Search over biaxial strain in the (001) plane for a target band gap in AlBN2 (P-4m2)

Calculations with PBEsol in VASP were run to find the biaxial strain in the (001) plane that brought the band gap of AlBN2 (P-4m2) to 2.71 eV within 0.01 eV. Runs were restricted to 0, +1.5, +3 and +4.5 %.

The search started at 0 %, which gave 2.92 eV. Since the first run was already at the limit of the range and gave too high a value, the remaining settings all lay in one direction. +3 % was selected next. Result: 2.72 eV. The tolerance was met, and the search ended here.